## Locating the biaxial strain in the (0001) plane at which NaAuC2N2 (R-3) reached the desired band gap

The search concerned NaAuC2N2 (R-3): at which biaxial strain in the (0001) plane would its band gap be 2.187 eV, within 0.010 eV? It was carried out with HSE06@PBE in GPAW. All structures used here had first been relaxed with r2SCAN. Calculations could be performed at -1, -0.5, 0, +0.5 and +1 %, and at these settings alone.

Starting at 0 %, the calculation gave 2.059 eV. As the result lay below the target and the direction was not yet known, a second run was made at +1 %. This gave 2.186 eV. This lay within the tolerance of the target, and the search ended there after two runs.